This memo describes a search for the biaxial strain in the plane normal to [001] at which TiC (rock salt) has an energy above the undeformed crystal of 13 meV/atom, with a tolerance of 2 meV/atom. The calculations use r2SCAN in the unnamed code. Only the following settings can be evaluated: +0.5, +1, +1.5, +2, +2.5 and +3 %.

The first run, at +2.5 %, gives 22 meV/atom.

The value so far is too high. Since the energy rises as the crystal is deformed further, the next run uses +2 %, which gives 14 meV/atom. The result agrees with the target of 13 meV/atom within the tolerance, so no further runs are needed.